### Control of the biaxial strain in the (001) plane to set the strain normal to the plane of Mg2SiO4 (spinel)

The target is a strain normal to the plane of 0.98 % ± 0.10 % for Mg2SiO4 (spinel). The biaxial strain in the (001) plane is varied and each setting is evaluated with PET-MAD-S 1.6 in UPET. Calculations are available only at the following settings: -1.6, -0.8, +0.8 and +1.6 %.

At +1.6 %, the initial calculation yields -0.98 %.

The result so far is too low. Given that a crystal that is stretched in a plane usually gets thinner across it, -0.8 % is chosen next and yields 0.51 %.

Taking the last two results as linear gives about -1.56 % for the target. The nearest available setting is -1.6 %, with 1.01 %.

With this result inside the tolerance, the search concludes after three runs.

For reference, the full set of runs is tabulated below in order of execution.

| strain (%) | normal strain (%) |
|---|---|
| 1.6 | -0.98 |
| -0.8 | 0.51 |
| -1.6 | 1.01 |